This brief searches 9 crystals of space group C222 for one whose formation energy is -2.6398 eV/atom, to within 0.1000 eV/atom. Each candidate is calculated in turn with LDA, using Quantum ESPRESSO 7.5. For every candidate, the mean atomic mass is known in advance and given below.

| candidate | mean atomic mass (u) |
|---|---|
| CdHg2Se3 | 125 |
| Si2SnO6 | 30 |
| CdHg2S3 | 102 |
| TiSi2O6 | 22 |
| CdHg2Te3 | 149 |
| WMo2Si6 | 60 |
| ZrSi2O6 | 27 |
| W2MoSi6 | 70 |
| W2MoGe6 | 100 |

Earlier results for crystals of space group C222 show that those with a higher mean atomic mass mostly have a higher formation energy. This guides the choice of candidates. The first candidate is CdHg2S3, and its formation energy comes out as -0.3811 eV/atom. Too high. A lower mean atomic mass should help, so ZrSi2O6 (27 u) comes next and yields -3.2258 eV/atom. A linear estimate based on the last two results points to a mean atomic mass of about 42 u, and Si2SnO6, the nearest remaining candidate at 30 u, yields -2.5707 eV/atom. With this result, the search has found its crystal after three runs.